The task is to pick out, from 8 crystals of space group P-42_1m that contain oxygen, one that has an electronic permittivity of 5.0 within 0.1. We calculate the electronic permittivity for a single candidate at a time with PBEsol, run in VASP 6.6.1.

The table below lists the minimum direct gap of all candidates, taken from calculations done earlier.

```json
[
  {"candidate": "HfSnO4", "minimum direct gap (eV)": 2.55},
  {"candidate": "MgTaNbO6", "minimum direct gap (eV)": 2.46},
  {"candidate": "HfGeO4", "minimum direct gap (eV)": 2.51},
  {"candidate": "HfTiO4", "minimum direct gap (eV)": 2.45},
  {"candidate": "TiGeO4", "minimum direct gap (eV)": 1.44},
  {"candidate": "HfSiO4", "minimum direct gap (eV)": 3.06},
  {"candidate": "ZrGeO4", "minimum direct gap (eV)": 2.52},
  {"candidate": "ZrHfO4", "minimum direct gap (eV)": 3.75}
]
```

To choose among the candidates, we rely on earlier results for crystals of space group P-42_1m that contain oxygen. In those, a larger minimum direct gap has mostly been accompanied by a lower electronic permittivity.

The first candidate is TiGeO4, and the calculation gives an electronic permittivity of 6.2. This is too high, so we next try a crystal with a larger minimum direct gap: ZrGeO4, whose minimum direct gap is 2.52 eV. It gives 5.0. So this is the crystal we were looking for, with a result close enough to 5.0. The search took two runs.